The search covers 14 films that contain silver, looking for a work function of 3.1 eV with a tolerance of 0.1 eV. Each candidate is calculated separately with r2SCAN in VASP. Earlier calculations provide the mean nearest-neighbour distance of all candidates, as summarized below.

```
candidate      crystal structure    film  mean nearest-neighbour distance (Å)
Cu2AgPt(110)                Pmm2   4.4 Å                                 2.59
AlCuAg(100)                 I4mm   7.8 Å                                 2.55
ZnAg3(0001)             P6_3/mmc   6.9 Å                                 2.84
Ag2PdO2(010)                Immm   6.7 Å                                 2.14
CuAgSn(001)               I4/mmm  18.9 Å                                 2.71
Cu6Ag(001)                  C2/m  11.5 Å                                 2.50
LaAgSb2(100)              P4/nmm   6.6 Å                                 2.97
CuAg2Sn(100)                Pmmn   6.9 Å                                 2.83
AlAg4(10-11)                R-3m   7.5 Å                                 2.74
Ag3O4(010)                P2_1/c   4.6 Å                                 2.00
TaAg(001)                 P4/nmm   6.0 Å                                 2.83
InAgO2(10-10)               R-3m   5.7 Å                                 2.04
CaAg(001)                   Cmcm  18.3 Å                                 2.99
Ag2F(11-20)            CdI2 type   4.4 Å                                 2.41
```

For films that contain silver, earlier results link a larger mean nearest-neighbour distance with a smaller work function in most cases, which indicates where to look next.

The first candidate is AlCuAg(100), with a work function of 4.1 eV. This is too high, so a crystal with a larger mean nearest-neighbour distance is next: LaAgSb2(100), with 2.97 Å. It gives 4.2 eV. The result for LaAgSb2(100) moved away from the target, against the rule of thumb, so the mean nearest-neighbour distance is not all that matters. The search continues. With the result above the target, the search moves to a larger mean nearest-neighbour distance and takes CaAg(001) (2.99 Å), which gives 3.1 eV. The search therefore ends here, with this crystal as the one sought.